Among 12 crystals of space group C2 that contain phosphorus, a crystal with a mean nearest-neighbour distance of 2.249 Å, to within 0.020 Å, was sought. Candidates were calculated one after another with PBEsol, using VASP 6.6.1. For all candidates, the mean atomic mass was available beforehand. The values are listed below.

```
candidate     mean atomic mass (u)
Cd2Ge2AsP3                    67.2
ZnBeGe2As2P2                  53.9
Cd2Si2AsP3                    56.1
Ga3InB2P6                     44.3
Cd2Sn2As3P                    89.7
KCrP2O7                       24.1
Cd2SiGeAs2P2                  67.2
Cd2As3P                       80.1
Ni3Sb2PCl                     69.4
In5As3P2                      86.1
Ga2In3P5                      63.9
Cd2Sn2AsP3                    78.8
```

Earlier work on crystals of space group C2 that contain phosphorus had shown a general tendency for a higher mean atomic mass to accompany a larger mean nearest-neighbour distance, and the search followed this tendency.

The first candidate was KCrP2O7, whose mean nearest-neighbour distance came out as 1.681 Å.

To raise the result, a candidate with a higher mean atomic mass was selected, namely Cd2Ge2AsP3 (67.2 u). It gave 2.399 Å.

A linear estimate based on the last two results gave a mean atomic mass of about 58.2 u. The candidate Cd2Si2AsP3, with 56.1 u, was closest and resulted in 2.339 Å.

A straight line through the last two results put the target at a mean atomic mass of about 39.5 u. Of the candidates left, Ga3InB2P6 came nearest, at 44.3 u, and it gave 2.121 Å.

By a linear estimate from the two latest results, the target corresponds to a mean atomic mass of about 51.2 u. The closest remaining candidate, ZnBeGe2As2P2 at 53.9 u, yielded 2.261 Å.

This crystal satisfied the requirement of 2.249 Å, and the search closed after five runs.